A crystal with an electron affinity of 3.58 eV, within 0.10 eV, was sought among 12 films with (001) faces. The electron affinity was calculated for one candidate after another with HSE06@PBE in GPAW 26.7.0. Before these calculations, the structures were relaxed with PBEsol.

Listed below is the band gap of each candidate, taken from earlier calculations.

| candidate | crystal structure | film | band gap (eV) |
|---|---|---|---|
| Ge(001) | P4_32_12 | 10.5 Å, H-capped | 1.68 |
| LiF(001) | rock salt | 16.0 Å | 8.72 |
| Al2SiO5(001) | Cmcm | 4.5 Å | 4.54 |
| NaF(001) | rock salt | 11.6 Å | 7.76 |
| TaAlO4(001) | P2/c | 7.3 Å | 4.86 |
| BaZrS3(001) | Pnma | 3.5 Å | 1.90 |
| RbAuTe(001) | Pmma | 21.6 Å | 1.35 |
| LiCl(001) | rock salt | 10.2 Å | 7.10 |
| In2O3(001) | C2/c | 5.3 Å | 3.05 |
| GaN(001) | rock salt | 12.7 Å | 1.19 |
| BaCl2(001) | Pnma | 14.0 Å | 6.43 |
| BaO(001) | rock salt | 16.8 Å | 3.35 |

The candidates were chosen with the help of earlier results for films with (001) faces, in which a larger band gap mostly goes together with a smaller electron affinity.

First, BaZrS3(001) was calculated, with a result of 3.40 eV. Too low a result was obtained, and the next candidate, Ge(001), was picked for its smaller band gap of 1.68 eV. Its result is 3.63 eV. This crystal is therefore the one that was looked for, and the search was ended there.